The question was at which biaxial strain in the (100) plane the density of InB2N3 (Cmc2_1) reaches 6.11 g/cm³, within 0.01 g/cm³. I answered it with PBEsol calculations in the unnamed code. Only -1.5, -0.75, 0, +0.75 and +1.5 % are available as settings for these runs.

At -0.75 %, the first result was 6.04 g/cm³. With the current value too low, and given that stretching a crystal usually lowers its density, the sensible next step was -1.5 %. It produced 6.11 g/cm³. With that, the target of 6.11 g/cm³ is met within the tolerance, and the search is done.